The thickness of a film with (001) faces at which the electron affinity of MgZnO2 (I4_1/amd) reaches 2.842 eV, within 0.009 eV, was determined by calculations with PBEsol in SIESTA. Before these calculations, the structures were relaxed with r2SCAN. Only 4.3, 6.4, 8.5 and 10.6 Å are available as settings for these runs.

The search was started at 10.6 Å, where 2.755 eV was obtained.

Since the first run already used an extreme setting and its value came out too low, the search could only continue in one direction. The next run was made at 6.4 Å, which gave 2.846 eV. The target of 2.842 eV is met within the tolerance, so no further runs were needed.